At which biaxial strain in the (001) plane does the in-plane stress of MgSe (zinc blende) reach 0.61 GPa, within 0.10 GPa? Calculations with HSE06 in VASP are used to find it. The choice of setting is restricted to -3, -1.5, +1.5 and +3 %.

The first run, at +3 %, gives 1.26 GPa.

Value too high. The correction follows from the fact that more stretching needs more tensile stress, so +1.5 % is run next and gives 0.67 GPa.

This matches the target within tolerance. Two runs in total.